We sought the pressure at which the band gap of ZnCd2Te3 (I-4m2) reaches 1.73 eV, within 0.02 eV, using HSE06@PBE calculations in GPAW. Each structure had been relaxed with PBEsol before the present calculations. Only the settings 0, 1, 2, 3 and 4 GPa are accessible in the present set of runs.

A first calculation at 0 GPa results in 1.61 eV.

2 GPa was tried next, because the first run, made at the end of the range of settings, gave a value that was too low and left candidates on one side only. It gave 1.78 eV.

A straight line through the last two runs reaches the target at about 1.4 GPa. The nearest available setting, 1 GPa, gives 1.70 eV.

The search ended without a match. Although the target of 1.73 eV falls between the results for 1 GPa and 2 GPa, which are adjacent settings, both lie outside the tolerance. Of the two, 1 GPa comes closest (1.70 eV). A straight line between them reaches the target at roughly 1.4 GPa.